Searching among crystals that contain magnesium for a crystal with a prescribed effective hole mass

The task is to identify, among 11 crystals that contain magnesium, a crystal whose effective hole mass equals 0.6 mₑ within 0.1 mₑ. Calculations are performed with RPBE in SIESTA 5.4.2 for one candidate at a time. The structures used here were not relaxed in the present calculations but had previously been relaxed with PBE.

Values of the minimum direct gap from earlier calculations are available for all candidates and are listed below.

```json
[
  {"candidate": "Mg2Zn2HgTe5 (R3m)", "minimum direct gap (eV)": 0.889},
  {"candidate": "Mg2ZnCdS4 (P3m1)", "minimum direct gap (eV)": 2.219},
  {"candidate": "MgSiO3 (R3c)", "minimum direct gap (eV)": 5.080},
  {"candidate": "Mg2GeSnO6 (R3)", "minimum direct gap (eV)": 3.155},
  {"candidate": "Mg2ZnHgTe4 (R3m)", "minimum direct gap (eV)": 0.900},
  {"candidate": "MgZn4Te5 (R3m)", "minimum direct gap (eV)": 1.501},
  {"candidate": "MgZn6O7 (Cm)", "minimum direct gap (eV)": 1.249},
  {"candidate": "Mg5CdO6 (P2/m)", "minimum direct gap (eV)": 2.930},
  {"candidate": "Mg2Cd2HgSe5 (P3m1)", "minimum direct gap (eV)": 0.550},
  {"candidate": "Mg5ZnO6 (P2/m)", "minimum direct gap (eV)": 3.748},
  {"candidate": "Mg5HgO6 (P2/m)", "minimum direct gap (eV)": 1.713}
]
```

For crystals that contain magnesium, earlier results indicate that a larger minimum direct gap mostly comes with a larger effective hole mass, so the next candidate is picked accordingly.

The calculation for Mg5HgO6, the first candidate, yields 1.2 mₑ. Since the result lies above the target, we turn to a crystal with a smaller minimum direct gap, namely Mg2Zn2HgTe5 at 0.889 eV. It gives 0.3 mₑ. By a straight line through the last two results, the target lies near a minimum direct gap of 1.164 eV. MgZn6O7 comes closest among the rest (1.249 eV) and gives 0.6 mₑ. With this value inside the tolerance, the crystal sought has been found, and the search ends after three runs.